Which pressure gives SeC2S2N2 (Pnma) a volume per atom of 18.501 Å³, within 0.080 Å³? Runs with r2SCAN+D3(BJ) in the unnamed plane-wave code settle the question. Calculations are available only at the following settings: 0, 0.5, 1 and 1.5 GPa.

A first run is made at 0 GPa. It gives 19.203 Å³. The value so far is too high. Since pressure lowers the volume per atom, the next run uses 1 GPa, which gives 18.019 Å³.

The last two runs, joined by a straight line, meet the target at about 0.59 GPa. The run at 0.5 GPa, the nearest available, gives 18.540 Å³. The result meets the target of 18.501 Å³ within the tolerance, so no further run is needed. The search took three runs.

The following table gives every run in order of execution.

| pressure (GPa) | volume per atom (Å³) |
|---|---|
| 0 | 19.203 |
| 1 | 18.019 |
| 0.5 | 18.540 |